Which of 14 crystals that contain yttrium has an effective electron mass of 0.400 mₑ, within 0.020 mₑ? We calculate the effective electron mass for one candidate at a time, with r2SCAN+rVV10 in VASP 6.6.1. Before these calculations, all structures had been relaxed with PBEsol.

For each candidate, earlier calculations provide the minimum direct gap. The following table collects them.

```
candidate   structure  minimum direct gap (eV)
YScAl2N4         Pmm2                    1.345
YSc3B2N6           Cm                    2.608
Y2ScGaN4          R3m                    1.765
Y2Tl2S3O           Pm                    2.163
LuYO3             R32                    4.785
YScGaN3          Imm2                    2.057
YAsO4          I4_1/a                    4.529
CsKY2Cd2N4      I-42m                    1.387
Y2ScInN4          R3m                    1.881
YSc2In2N5          Cm                    1.772
YAl2GaN4           Cm                    3.169
Y2Sc2AlN5         R3m                    1.383
Y6ScGaN8         C2/m                    1.006
Y2Ga3InN6        P31m                    1.616
```

The minimum direct gap helps us here. In earlier results for crystals that contain yttrium, crystals with a larger minimum direct gap mostly also had a larger effective electron mass.

1. The search begins with YScAl2N4, which gives 0.372 mₑ.
2. The value is below the target. Next comes CsKY2Cd2N4, whose minimum direct gap is larger at 1.387 eV. The result is 0.251 mₑ.
3. Against the rule of thumb, CsKY2Cd2N4 takes us away from the target. The minimum direct gap is not the only factor. The search continues. The next candidate, Y2ScInN4, has a larger minimum direct gap of 1.881 eV and gives 0.396 mₑ.

This crystal meets the target of 0.400 mₑ. The search ends after three runs.